This section describes a search among 9 films with (101) faces for one whose work function equals 4.1 eV, within 0.1 eV. Each candidate is calculated individually with PBE in VASP.

For all candidates, the mean nearest-neighbour distance has already been calculated. The values are collected below.

```
candidate,crystal structure,film,mean nearest-neighbour distance (Å)
ZnIn2(101),I4/mcm,6.6 Å,2.873
MoN(101),I4/mmm,11.0 Å,1.993
EuCo2Si2(101),I4/mmm,7.3 Å,2.348
PdPb2(101),I4/mcm,9.1 Å,2.883
CaFe2AsP(101),–,"7 Å, As at the surface",2.357
CoNiSi4(101),P4/mmm,12.4 Å,2.305
CoIrSi4(101),P4/mmm,12.8 Å,2.307
Al2Cu(101),I4/mcm,5.7 Å,2.491
BaNi2P2(101),I4/mmm,7.5 Å,2.423
```

In earlier results for films with (101) faces, those with a larger mean nearest-neighbour distance have mostly shown a smaller work function. The search makes use of this relation when selecting candidates.

Starting with MoN(101), the result obtained is 4.5 eV. This is too high, so a crystal with a larger mean nearest-neighbour distance is chosen next: CoNiSi4(101), with a mean nearest-neighbour distance of 2.305 Å. It gives 4.9 eV. The calculation for CoNiSi4(101) moves the result away from the target. Since this contradicts the rule of thumb, the mean nearest-neighbour distance cannot be the only relevant factor. The search proceeds with the remaining candidates. As the result is too high, a candidate with a larger mean nearest-neighbour distance is taken next. For PdPb2(101) (2.883 Å), the calculation gives 3.9 eV. On a linear estimate from the last two results, the target corresponds to a mean nearest-neighbour distance of about 2.767 Å. The candidate nearest to this is ZnIn2(101), at 2.873 Å, and the calculation gives 4.1 eV. This is the crystal that was sought, and the search concludes here.